## Dependence of the volume per atom of ZnTe (zinc blende) on strain along [111] under uniaxial stress

Using LDA+SOC in VASP, we search for the strain along [111] under uniaxial stress at which ZnTe (zinc blende) has a volume per atom of 27.22 Å³, to within 0.01 Å³. Calculations are available only at 0, +0.5, +1 and +1.5 %.

The calculation at 0 %, the starting point, gives 27.14 Å³. It is known that stretching a crystal usually gives it more volume. As the result was too low, the search moved to +0.5 % and obtained 27.22 Å³. The result meets the target of 27.22 Å³ within the tolerance, ending the search after two runs.